The target is a Fermi velocity of 4.0 ×10⁵ m/s, with a tolerance of 0.1 ×10⁵ m/s, and the candidates are 11 crystals of two elements. Their Fermi velocity is calculated individually with SCAN in GPAW. The structures used here are those obtained earlier by relaxation with PBE+D3(BJ).

The table below gives the known mean atomic mass of every candidate.

| candidate | mean atomic mass (u) |
|---|---|
| CoI2 (P4/mmm) | 104.2 |
| TiTe2 (CdI2 type) | 101.0 |
| TaS2 (CdI2 type) | 81.7 |
| CuI2 (P4/mmm) | 105.8 |
| WAs2 (I4/mmm) | 111.2 |
| PtTe2 (CdI2 type) | 150.1 |
| TaS2 (R3m) | 81.7 |
| SnTe2 (CdI2 type) | 124.6 |
| TiSe2 (CdI2 type) | 68.6 |
| HfTe2 (CdI2 type) | 144.6 |
| NbTe2 (CdI2 type) | 116.0 |

For crystals of two elements, previous calculations indicate that the Fermi velocity is mostly higher where the mean atomic mass is higher. The candidates are selected on this basis.

1. PtTe2 is calculated first and gives 6.0 ×10⁵ m/s.
2. The result exceeds the target. The next candidate is therefore SnTe2, whose mean atomic mass is lower at 124.6 u. Its result is 10.2 ×10⁵ m/s.
3. The result for SnTe2 moved away from the target, contrary to the rule of thumb, so the mean atomic mass alone does not determine the outcome. The search continues. Since the value is too high, the search moves to a lower mean atomic mass and takes TiSe2 (68.6 u), which yields 4.0 ×10⁵ m/s.

The crystal sought has thereby been found, after three runs in total.